The distance to the site's neighbours of Si5SnC6 (Cm) is to be brought to 1.964 Å, within 0.004 Å, by choosing the share of C replaced by B. The calculations use GPAW with PBEsol. Calculations can be done at 0, 5.56, 8.33 and 16.67 % and at no other setting.

At 16.67 %, the first run gives 2.046 Å. A value that is too high at the outermost setting leaves a single direction open. The search therefore continues with 8.33 % and obtains 2.009 Å. Since the last step fell short, the next run goes further, to 5.56 %, and gives 2.008 Å. The last change went the right way without reaching the target. Continuing to 0 % gives 1.965 Å. The result lies close enough to 1.964 Å, so the search stops after four runs.